The biaxial strain in the (001) plane required for the electronic permittivity of AlCl3 (C2/m) to reach 3.09, within a tolerance of 0.01, is located by a series of PBE+D3(BJ) runs in Quantum ESPRESSO. No settings other than -2, -1, 0, +1 and +2 % were available for the calculations.

At 0 %, a value of 3.11 is obtained.

As this value lies above the target and the direction of change is not yet known, a second run is performed at −1 %, giving 3.14.

Linear estimation based on the last two runs gives a setting of about +0.7 %. The run at +1 %, the closest available, results in 3.09.

The target of 3.09 is thus met within the tolerance, and no further runs were required.